Question: at which pressure does the mean nearest-neighbour distance of Ga6In2Te3Se5 (P3m1) reach 2.526 Å, within 0.001 Å? Calculations with r2SCAN+D3(BJ) in VASP answer it. Runs are possible only at 0, 0.5, 1 and 2 GPa.

The search starts at 0 GPa, which gives 2.532 Å. Pressure usually brings the atoms closer together. With the current value too high, the next setting is 1 GPa, which yields 2.520 Å. Drawing a straight line through the last two results puts the target near 0.50 GPa. The closest available setting is 0.5 GPa, which gives 2.526 Å. The result is within tolerance, which ends the search after three runs.